**Screening crystals that contain tin by shear modulus**

One at a time, candidates from 14 crystals that contain tin are calculated with PET-OMat-S in UPET until one shows a shear modulus of 25.92 GPa, within 2.00 GPa. The volume per atom of every candidate is known from previous calculations and is collected in the following table.

\begin{tabular}{lrr}
\hline
candidate & structure & volume per atom (Å³) \\
\hline
Zn2GeSnAs4 & Aem2 & 25.1 \\
CdSn3Te4 & Pm-3m & 31.8 \\
TiCo2SnO6 & R3 & 11.2 \\
PbSnS2 & R-3m & 26.0 \\
Nb4Sn3 & I4/mmm & 19.9 \\
Mn2HgSn & Pmmm & 18.0 \\
Sn5Te4Se & R-3m & 31.8 \\
SiGeSn2N4 & Cm & 13.7 \\
CaHgSn2 & P4/mmm & 26.4 \\
CuPdSn & I4/mmm & 17.1 \\
CoNi2Sn6 & I4/mmm & 20.3 \\
Cd2SnTe2Se & P-3m1 & 28.3 \\
KSnAsCl2 & P-6m2 & 33.7 \\
Si7GeSnC3 & Cm & 15.5 \\
\hline
\end{tabular}

For crystals that contain tin, previous results indicate that the shear modulus is mostly lower where the volume per atom is larger. The search uses this to select candidates.

The calculation for the first candidate, CaHgSn2, yields 14.94 GPa. This is too low, so a crystal with a smaller volume per atom comes next: Zn2GeSnAs4, with a volume per atom of 25.1 Å³. It gives 29.56 GPa. The value exceeds the target, so the search moves to a larger volume per atom, taking PbSnS2 (26.0 Å³). Its result is 26.52 GPa. This crystal meets the target, and the search ends after three runs.